**Tuning the volume per atom of GeSn3O4 (Cm) by pressure**

At which pressure does the volume per atom of GeSn3O4 (Cm) reach 16.4 Å³, within 0.1 Å³? rVV10 calculations in VASP are used to find out. Runs are restricted to 0, 1, 2 and 3 GPa, with no intermediate settings possible.

The first run, at 0 GPa, gives 17.8 Å³. The current value is too high. It is known that pressure lowers the volume per atom. Accordingly, 2 GPa comes next and yields 16.8 Å³. A straight line through the last two runs reaches the target at about 2.8 GPa. The nearest available setting is 3 GPa, which gives 16.4 Å³. This is within the tolerance, so the search ends after three runs.